The question is at which share of Ti replaced by Hf the lattice parameter c of Ti2CO (R-3m) reaches 15.24 Å, to within 0.01 Å. We answer it by calculation with PBEsol in VASP. It is worth stating the constraint explicitly: the only settings available for runs are 0, 7.14, 12.5 and 25 %.

The first calculation is done at 12.5 %. It gives 15.15 Å. The result lies below the target, and one run alone does not tell us the direction. At 25 % we get 15.23 Å. This is within the tolerance, and the search is complete after two runs.